**Identifying a crystal with a required band gap among crystals that contain scandium**

The aim of this search is to identify, among 12 crystals that contain scandium, one whose band gap equals 3.23 eV to within 0.10 eV. Each candidate was calculated individually with GPAW 26.7.0 at the PBE level. The structures employed here were taken from earlier relaxations performed with PBEsol.

The following table gives the known mean atomic mass for every candidate.

| candidate | structure | mean atomic mass (u) |
|---|---|---|
| Sc3AlO6 | R3 | 25.8 |
| ScAlBi2O6 | P4/mmm | 58.6 |
| ScNi2Si2 | I4/mmm | 43.7 |
| Rb2ScAgCl6 | P4/mmm | 53.6 |
| Sc2In | P6_3/mmc | 68.2 |
| Sc2Al3Ga2N7 | Cm | 29.2 |
| ScAl2InSb4 | Pmm2 | 87.6 |
| ScGaB2N4 | P-42m | 24.0 |
| ScCd | CsCl type | 78.7 |
| Y2ScAlN4 | Cmmm | 38.2 |
| CsLuScAsC | P4mm | 88.0 |
| ScInO3 | R-3 | 41.6 |

The choice of the next candidate draws on earlier results for crystals that contain scandium, in which a higher mean atomic mass was mostly accompanied by a smaller band gap.

For ScCd, taken first, the result is 0.00 eV. The value lies below the target. The next candidate, Sc3AlO6, has a lower mean atomic mass of 25.8 u and yields 4.41 eV. From the last two results, a linear estimate gives a mean atomic mass of approximately 40.0 u. Among the candidates not yet calculated, ScInO3 (41.6 u) is nearest, and its value is 3.27 eV. This crystal meets the requirement, and no further candidates were examined.